Which of 13 crystals that contain sulfur has a minimum direct gap of 1.553 eV, within 0.080 eV? We calculate the minimum direct gap one candidate at a time with LDA (VWN) in FLEUR. The relaxed structures come from PBEsol.

Known values of the mean atomic mass for the candidates:

| candidate | structure | mean atomic mass (u) |
|---|---|---|
| Zn2SeS | R3m | 60.45 |
| MgCdTeS | P3m1 | 74.09 |
| NaLaS2 | R-3m | 56.51 |
| ZnGaPS | R3m | 49.53 |
| Zn5PbS6 | P3m1 | 60.54 |
| HgPtS2 | P3m1 | 114.95 |
| MgZn2Cd3S6 | P3m1 | 57.05 |
| NaSbS2 | R-3m | 52.22 |
| MgCdHgS3 | P3m1 | 72.25 |
| Pb3Te2S | I4/mmm | 151.48 |
| K6SeS2 | I4/mmm | 41.96 |
| ZnS | zinc blende | 48.72 |
| PbS | rock salt | 119.63 |

Earlier results for crystals that contain sulfur show that a higher mean atomic mass mostly goes with a smaller minimum direct gap. This guides the choice.

The first candidate is K6SeS2. Its minimum direct gap comes out as 2.081 eV.

The value is above the target. We move to a higher mean atomic mass and try Zn5PbS6 (60.54 u), which gives 1.086 eV.

Fitting a straight line to the last two results points to about 51.82 u in mean atomic mass. Among those left, NaSbS2 is nearest with 52.22 u. Its result is 1.143 eV.

Since the result is too low, the next candidate has a lower mean atomic mass: ZnS, at 48.72 u, giving 1.981 eV.

Above target. ZnGaPS has a higher mean atomic mass, 49.53 u, and gives 1.653 eV.

The search ends without a match. The results so far and the search rule point to a mean atomic mass between 49.53 u and 52.22 u. No untried candidate lies in that range. The closest result was for ZnGaPS, at 1.653 eV.